The question in this section is which of 8 crystals that contain indium has a minimum direct gap of 0.413 eV, to within 0.020 eV. The minimum direct gap was calculated one candidate at a time with revPBE+D3(BJ) in GPAW.

The volume per atom of each candidate is already known from earlier calculations and is listed in the table below.

| candidate | volume per atom (Å³) |
|---|---|
| In4SeS3 (P3m1) | 26.4 |
| GaInSe2 (R3m) | 26.0 |
| AlInSbP (Pmm2) | 26.5 |
| In2SeS (P-6m2) | 27.0 |
| AlInSbAs (Pmm2) | 28.0 |
| Al3InN4 (P3m1) | 11.6 |
| In2AsP (P-4m2) | 26.5 |
| InP (wurtzite) | 25.2 |

Previous results indicate that, for crystals that contain indium, those with a larger volume per atom tend to have a smaller minimum direct gap. I used this to select the candidates.

First, Al3InN4 was calculated, and the result is 1.392 eV. The value is above the target, so the next candidate has a larger volume per atom. This is GaInSe2 (26.0 Å³), which gives 0.422 eV. This is within the tolerance, so this crystal is the one that was being looked for.